Searching films with (110) faces that contain aluminium for a target work function

The task is to find which of 8 films with (110) faces that contain aluminium has a work function of 4.141 eV, within 0.030 eV. We calculate the work function for one candidate at a time with PBEsol in VASP. The table below lists the mean nearest-neighbour distance of each candidate, taken from earlier calculations.

```json
[
  {"candidate": "Al2NiAgRu(110)", "crystal structure": "I4mm", "film": "6.3 Å", "mean nearest-neighbour distance (Å)": 2.4884},
  {"candidate": "Al2NiPt(110)", "crystal structure": "P4/mmm", "film": "6.3 Å", "mean nearest-neighbour distance (Å)": 2.4984},
  {"candidate": "LiAl2Rh(110)", "crystal structure": "Heusler", "film": "12.7 Å", "mean nearest-neighbour distance (Å)": 2.5410},
  {"candidate": "Al2CoIr(110)", "crystal structure": "P4/mmm", "film": "6.2 Å", "mean nearest-neighbour distance (Å)": 2.4703},
  {"candidate": "Al(110)", "crystal structure": "fcc", "film": "14.2 Å", "mean nearest-neighbour distance (Å)": 2.8021},
  {"candidate": "Al2CoRu(110)", "crystal structure": "P4/mmm", "film": "6.2 Å", "mean nearest-neighbour distance (Å)": 2.4740},
  {"candidate": "TiAl(110)", "crystal structure": "P4/mmm", "film": "5.9 Å", "mean nearest-neighbour distance (Å)": 2.7670},
  {"candidate": "LuYMgAl(110)", "crystal structure": "F-43m", "film": "10.2 Å", "mean nearest-neighbour distance (Å)": 3.0803}
]
```

Within films with (110) faces that contain aluminium, earlier results link the two properties. Crystals with a larger mean nearest-neighbour distance mostly have a smaller work function, and we pick the next candidate with this in mind.

1. Our first candidate, Al2NiAgRu(110), gives a work function of 4.727 eV.
2. Since the result is too high, the next candidate should have a larger mean nearest-neighbour distance. We take Al(110) (2.8021 Å) and get 4.144 eV.

That matches the target within the tolerance, and the search ends with this crystal.